### Solution sheet: thickness of a film with (001) faces and the band gap of BaO2 (I4/mmm)

The target is a band gap of 2.10 eV for BaO2 (I4/mmm), within 0.01 eV. The setting to vary is the thickness of a film with (001) faces. Each run uses PBEsol in GPAW. Runs are possible only at 6.8, 10.1, 13.5 and 16.9 Å.

First run: 6.8 Å. Result: 2.26 eV.

The first run sat at an end of the range. Its value was too high. So only the settings on one side are left. We try 13.5 Å next and get 2.10 eV.

The value lies within the tolerance, so we stop.